We look for a minimum direct gap of 3.6 eV, within 0.1 eV, among 10 crystals of four elements. Each candidate gets its own LDA calculation in GPAW.

The table lists the mean atomic mass of each candidate, which is already known:

| candidate | structure | mean atomic mass (u) |
|---|---|---|
| Ge2PbTe2Se | P3m1 | 114.44 |
| ScTaSi2O8 | I-4m2 | 34.17 |
| Zn2CdTe2Se | I-4m2 | 96.22 |
| ZnCu2SiSe4 | I-42m | 67.06 |
| AlGaSbAs | P3m1 | 73.35 |
| Cs2Zn3TeN2 | P6/mmm | 77.20 |
| ZnBeHgS3 | P3m1 | 61.86 |
| MgHfB2O6 | R-3 | 32.04 |
| ZrTiMn2O6 | R3 | 34.50 |
| CuBC4N4 | P-43m | 17.84 |

The choice is guided by earlier results. For crystals of four elements, a higher mean atomic mass mostly means a smaller minimum direct gap.

For the first candidate, ZnBeHgS3, the minimum direct gap is 0.9 eV.

The result is below the target, so we pick a crystal with a lower mean atomic mass. This is CuBC4N4, with 17.84 u. It yields 3.6 eV.

This is within the tolerance. The search is complete.